### Target volume per atom for ZnHgS2 (P3m1): a scan over biaxial strain in the (10-10) plane

At which biaxial strain in the (10-10) plane does ZnHgS2 (P3m1) have a volume per atom of 22.634 Å³, to within 0.020 Å³? We address this with PBE+D3(BJ) calculations in SIESTA. Only the settings -1, -0.5, 0, +0.5 and +1 % were available for the runs.

At 0 %, the calculation yields 22.801 Å³. The result so far is too high. It is known that stretching a crystal usually gives it more volume. The next run therefore uses -0.5 %. It gives 22.715 Å³. A straight line through the last two runs reaches the target at about -0.97 %. The nearest available setting is -1 %. It gives 22.640 Å³. The result is within the tolerance. No further runs are needed.